## The biaxial strain in the (001) plane that gives AlSb (zinc blende) a chosen volume per atom

At which biaxial strain in the (001) plane does the volume per atom of AlSb (zinc blende) reach 30.303 Å³? A deviation of 0.060 Å³ is allowed. The runs use PBEsol in Quantum ESPRESSO. The settings at which a calculation may be performed are restricted to 0, +1.5, +3 and +4.5 %.

The first result is 29.977 Å³. It comes from the run at +3 %. So far the result was too low. It is known that stretching a crystal usually gives it more volume. That pointed to +4.5 % as the next setting. The run gave 30.339 Å³. At +4.5 % the value is 30.339 Å³. That is within the tolerance. The search is done after two runs.